**Searching among crystals that contain titanium for a prescribed shear modulus**

Which of 11 crystals that contain titanium has a shear modulus of 69.01 GPa, within 3.00 GPa? We calculate the shear modulus one candidate at a time with PET-OMAD-S in UPET. Earlier calculations give the formation energy of each candidate:

\begin{tabular}{lr}
\hline
candidate & formation energy (eV/atom) \\
\hline
Ti3Al2W3C4 (P3m1) & -0.55 \\
Ti3AlC (Pm-3m) & -0.64 \\
ZrHf3TiN5 (Imm2) & -1.94 \\
Mg4TiN4 (P-43m) & -0.68 \\
TiMoN2 (P4/mmm) & -1.10 \\
TiAlN2 (P4/mmm) & -1.52 \\
TiTaAl2 (Pmmm) & -0.33 \\
Zr2Ti2SiGe (C2/m) & -0.74 \\
HfTiMoN3 (P3m1) & -1.37 \\
HfTiRuN3 (P3m1) & -1.16 \\
Ti10SiGe5 (Amm2) & -0.78 \\
\hline
\end{tabular}

Earlier results for crystals that contain titanium show that a higher formation energy mostly goes with a lower shear modulus, which guides the choice of candidates.

Starting with HfTiRuN3, we obtain a shear modulus of 153.69 GPa. Too high: the next candidate needs a higher formation energy. Ti3Al2W3C4, at -0.55 eV/atom, yields 126.73 GPa. The result exceeds the target. We turn to TiTaAl2, whose formation energy is higher at -0.33 eV/atom, and obtain 68.42 GPa. After three runs, this crystal is identified as the one sought.